## Matching a target band gap within crystals that contain lead

Goal: one of 12 crystals that contain lead with a band gap of 2.64 eV, within 0.10 eV. Candidates are calculated singly with RPBE in VASP 6.6.1. The geometries come from a prior relaxation carried out with PBE. For every candidate, the mean atomic mass is known in advance and given below.

```json
[
  {"candidate": "GaPb", "structure": "I-4m2", "mean atomic mass (u)": 138.46},
  {"candidate": "NbPb2SbO6", "structure": "Amm2", "mean atomic mass (u)": 72.51},
  {"candidate": "Zn3CdHgPbSe6", "structure": "Cm", "mean atomic mass (u)": 99.18},
  {"candidate": "BaZr2PbO6", "structure": "Pmm2", "mean atomic mass (u)": 62.30},
  {"candidate": "SnPbC2", "structure": "P3m1", "mean atomic mass (u)": 87.48},
  {"candidate": "Si3Ge4Pb2C", "structure": "Cm", "mean atomic mass (u)": 80.12},
  {"candidate": "PbTe", "structure": "rock salt", "mean atomic mass (u)": 167.40},
  {"candidate": "Pb2TeSe", "structure": "R-3m", "mean atomic mass (u)": 155.24},
  {"candidate": "Mn2Rh2Pb3Sb", "structure": "Pm", "mean atomic mass (u)": 132.38},
  {"candidate": "La5Pb3", "structure": "P6_3/mcm", "mean atomic mass (u)": 164.52},
  {"candidate": "SrTi2PbO6", "structure": "P4/mmm", "mean atomic mass (u)": 48.65},
  {"candidate": "Ge2Pb2C", "structure": "Cm", "mean atomic mass (u)": 114.33}
]
```

Earlier results for crystals that contain lead show that those with a higher mean atomic mass mostly have a smaller value of band gap. I use this to choose the next candidate.

I start with BaZr2PbO6, which gives 3.37 eV. The result is above the target. Next is SnPbC2, with a higher mean atomic mass of 87.48 u, which gives 0.00 eV. Drawing a straight line through the last two points, I expect the target near a mean atomic mass of 67.75 u. I take NbPb2SbO6, at 72.51 u the nearest one left, and get 1.70 eV. After three runs, I stopped the search at this point. The results so far and the rule guiding the search place the wanted crystal at a mean atomic mass between 62.30 u and 72.51 u, yet none of the candidates I have not tried falls in that interval. The closest result was that of BaZr2PbO6, at 3.37 eV.